Here the biaxial strain in the (0001) plane is varied until the minimum direct gap of LiTaO3 (R-3c) comes to 2.992 eV, allowing 0.010 eV either way. Each run is a PBEsol calculation in VASP. Of all the settings one might want, only 0, +1.5, +3 and +4.5 % can actually be computed.

The first run, at 0 %, gives 3.279 eV. The first run used a setting at one end of the range, and its value came out too high. That leaves only the settings on one side, so the next run uses +3 %. It gives 3.124 eV. The linear estimate from the last two runs is about +5.6 %. The nearest setting I can use is +4.5 %, and it gives 2.992 eV. This result is close enough to 2.992 eV, and the search ends after three runs.